The task is to pick from 13 crystals of four elements the one whose volume per atom is 30.21 Å³, to within 0.80 Å³. Each candidate in turn is calculated with OFR2, using VASP. The candidates and their known mean atomic mass are as follows.

| candidate | structure | mean atomic mass (u) |
|---|---|---|
| Mg2Zn2CdSe5 | I-4m2 | 68.66 |
| GaCd2AgSe4 | I-42m | 89.79 |
| MgCdTeS | Cm | 74.09 |
| In3BP2N2 | P-4m2 | 55.65 |
| LuYAl2O6 | P4/mmm | 41.38 |
| In3AgAs2Te2 | P-4m2 | 107.17 |
| CdAu2GeTe4 | I-42m | 136.17 |
| HfTi2TaN4 | Pmm2 | 63.90 |
| HfTi2MoN4 | Pmm2 | 53.28 |
| Hf2TiNbN2 | Amm2 | 87.63 |
| Cu2HgSiTe4 | I-42m | 108.27 |
| Ba3CaRu2Se9 | P-3m1 | 91.00 |
| ScCdPS | R3m | 55.10 |

In crystals of four elements, a higher mean atomic mass tends to come with a larger volume per atom. Earlier results show this, and it steers the next pick. First comes GaCd2AgSe4, with a result of 26.24 Å³. The value is too low. Next comes In3AgAs2Te2, whose mean atomic mass is higher, at 107.17 u. It gives 30.54 Å³. This is the crystal we looked for.